Calculations with PBE in CP2K were used to find the biaxial strain in the (001) plane that brought the mean nearest-neighbour distance of GaAs (zinc blende) to 2.481 Å, within 0.003 Å. Settings available for the runs: -3, -1.5, 0, +1.5 and +3 %. Nothing in between could be run.

The first run, at +3 %, gave 2.523 Å. Since the value was too high and stretching a crystal usually moves its atoms apart, the setting was moved to 0 %. That run gave 2.493 Å. A straight line through the last two runs reached the target at about -1.2 %. The nearest available setting was -1.5 %, which gave 2.479 Å. This result was close enough to the target of 2.481 Å, within the tolerance, and the search was finished.